This section looks for the biaxial strain in the (001) plane that gives ZnTe (zinc blende) a volume per atom of 28.18 Å³, within 0.04 Å³. All runs use rSCAN in GPAW. Calculations are available only at -0.8, 0, +0.8 and +1.6 %.

Run 1 is at 0 % and gives 28.30 Å³. A result that is too high calls for a change of setting. The change is chosen because stretching a crystal usually gives it more volume. -0.8 % is taken next. It yields 28.09 Å³. -0.8 % and 0 % are neighbouring settings. The target of 28.18 Å³ lies between their results. Neither result is within the tolerance. The closer one is -0.8 %, with 28.09 Å³. A straight line between the two results reaches the target at about -0.46 %.